ScZnAlO4 (R3m): steering its strain normal to the plane with the biaxial strain in the (0001) plane

For ScZnAlO4 (R3m), the goal is a strain normal to the plane of -0.896 %, with a tolerance of 0.200 %. The setting to vary is the biaxial strain in the (0001) plane, and each run is a PBEsol calculation in VASP. The available runs cover -2, -1, +1 and +2 % and nothing in between.

Starting from -1 %, the calculation gives 0.858 %. The value so far is too high. Since a crystal that is stretched in a plane usually gets thinner across it, the next setting to try is +2 %, which gives -1.732 %.

A linear estimate based on the last two runs lands at about +1.0 %, so the next run uses +1 %, the nearest available setting. It gives -0.862 %. With the target reached within the tolerance, no further runs are needed. In total the search took three runs.